Dependence of the lattice parameter b of KScTi2O6 (Pmm2) on the pressure and choice of a working point

The aim of this experiment is to find the pressure at which KScTi2O6 (Pmm2) has a lattice parameter b of 7.43 Å, with a tolerance of 0.01 Å. The runs use PBEsol in VASP. We can perform runs at 0, 5, 10 and 15 GPa, but at no other settings.

Starting at 0 GPa, the result is 7.48 Å.

The value so far is too high. Since pressure usually shortens the lattice parameters, the next run moves to 10 GPa, which gives 7.38 Å.

From the last two results a linear estimate of 5.0 GPa follows. The nearest available setting to this is 5 GPa, which gives 7.43 Å.

This value satisfies the tolerance, so the protocol stops at this point.

All runs of this procedure are summarised in the following table, in chronological order.

```
pressure (GPa)  b (Å)
0                7.48
10               7.38
5                7.43
```